At which strain along [001] under uniaxial stress does the uniaxial stress of Th2CeO6 (Immm) come to -3.486 GPa, within 0.300 GPa? I answered this with calculations using PBEsol in the unnamed plane-wave code. Only -1.6, -0.8, +0.8 and +1.6 % can be used as settings.

The first run, at +1.6 %, gives 3.284 GPa. I found the value to be too high. As more stretching needs more tensile stress, the next setting to try was +0.8 %, and it gave 1.684 GPa. A straight line through the last two runs reaches the target at about -1.79 %. The nearest available setting is -1.6 %, which gives -3.629 GPa. This falls within the tolerance, which ends the search after three runs.